We have been working through 11 films that contain hafnium to find one with a density of states near the Fermi level of 0.38 states/eV per atom, within 0.02 states/eV per atom, by calculating the density of states near the Fermi level of each candidate in turn with PBEsol in VASP.

The table below lists the mean nearest-neighbour distance of the candidates, taken from calculations carried out earlier.

```
candidate         crystal structure                    film  mean nearest-neighbour distance (Å)
ZrHf2TiN4(010)                 C2/m                   6.3 Å                                2.080
Zr2Hf2C3N(11-20)               R-3m                   6.5 Å                                2.136
HfB2(11-20)                  P6/mmm                   4.7 Å                                1.989
HfTaSi2(11-20)                 R-3m                   5.5 Å                                2.513
HfNi2Pt2W(100)                    –  8 Å, Pt at the surface                                2.558
HfTiN(100)                   Pmn2_1                   7.8 Å                                2.046
SrHfRu4Si4(010)                C2/m                   4.1 Å                                2.418
ZrHf3CN(010)                   Amm2                   7.5 Å                                2.209
Hf2TiC3(10-10)                P-3m1                   8.3 Å                                2.123
HfTi2N3(010)                   C2/c                  13.8 Å                                2.086
Hf2TiCN2(11-20)                P3m1                   9.5 Å                                2.129
```

For films that contain hafnium, previous results indicate that the density of states near the Fermi level tends to be higher where the mean nearest-neighbour distance is larger, and the choice of the next candidate followed this trend. The first candidate was ZrHf3CN(010), whose density of states near the Fermi level came out as 0.82 states/eV per atom. The result was too high. We therefore chose a candidate with a smaller mean nearest-neighbour distance, HfB2(11-20) with 1.989 Å, and obtained 0.38 states/eV per atom. That matches the target of 0.38 states/eV per atom, and the search was complete.